To find a crystal among 9 crystals that contain barium whose elastic constant C12 equals 41 GPa within 4 GPa, we calculated the elastic constant C12 candidate by candidate using PBEsol in VASP 6.6.1.

The table below lists the mean nearest-neighbour distance of each candidate, as known from earlier calculations.

```
candidate,structure,mean nearest-neighbour distance (Å)
Ba2NiMoO6,Fm-3m,2.12
BaGeO3,cubic perovskite,2.13
Ba6GeO8,Fm-3m,2.35
BaICl,half-Heusler,3.38
BaBe2As2,I4/mmm,2.53
Ba4Sb2O,I4/mmm,3.00
BaIn3,Cu3Au type,3.47
BaSrHf2O6,Fm-3m,2.23
BaAg2S2,P-3m1,2.71
```

Earlier results for crystals that contain barium link a larger mean nearest-neighbour distance to a lower elastic constant C12 in most cases, and this tendency served as a guide in choosing among them.

We began with BaICl, for which the calculation yields 17 GPa. The value falls short of the target, and we therefore selected Ba4Sb2O, whose mean nearest-neighbour distance of 3.00 Å is smaller. Its calculation gives 20 GPa. This is below the target, so we turned to a crystal with a smaller mean nearest-neighbour distance, namely BaAg2S2 (2.71 Å), which gives 41 GPa. This candidate is accordingly the crystal in question, which brought the search to an end.